Using PBEsol in GPAW, the formation energy of 15 crystals of space group C2/m is calculated one candidate at a time until one lies within 0.050 eV/atom of -0.735 eV/atom.

Earlier calculations give the mean nearest-neighbour distance for every candidate, as shown in the following table.

```
candidate,mean nearest-neighbour distance (Å)
CdSiO3,1.8204
Ta2As3,2.5680
Hg4Te2SeS,2.8378
Nb6C5,2.1318
V2GeC,2.1540
Na4AlAgSn2,2.9602
Ge3Te2Se,2.8465
TaAl6W,2.6897
Sc5In2N7,2.2160
Ag3Mo5,2.5810
Na6HgSn2,3.0339
Co2PtSnO4,1.9484
BaFe2P2Br2,2.3763
TiNb4N5,2.1401
CuAu3Sn4,2.7155
```

Earlier results for crystals of space group C2/m show that those with a larger mean nearest-neighbour distance mostly have a higher formation energy. This trend guides the choice of candidates. For the first candidate, Co2PtSnO4, the formation energy comes out as -1.008 eV/atom. This is too low, so a crystal with a larger mean nearest-neighbour distance is next: Nb6C5, with a mean nearest-neighbour distance of 2.1318 Å. It gives -0.718 eV/atom. This crystal satisfies the tolerance and is the one looked for, and the search concludes after two runs.